## Search over strain along [11-20] under uniaxial stress for a target transverse strain of AlAgS2 (P3m1)

We search for the strain along [11-20] under uniaxial stress that brings the transverse strain of AlAgS2 (P3m1) to 0.263 % ± 0.030 %, using r2SCAN in VASP. Calculations are available only at -1, -0.5, +0.5 and +1 %.

Starting from +0.5 % gives -0.127 %. Because a crystal that is stretched in one direction usually shrinks across it, a value that is too low points to -0.5 % as the next setting. That run gives 0.124 %.

The last two runs, joined by a straight line, point to about -1.05 %. At -1 %, the nearest setting available, the result is 0.251 %. That matches the target of 0.263 % within the tolerance, and the search stops here.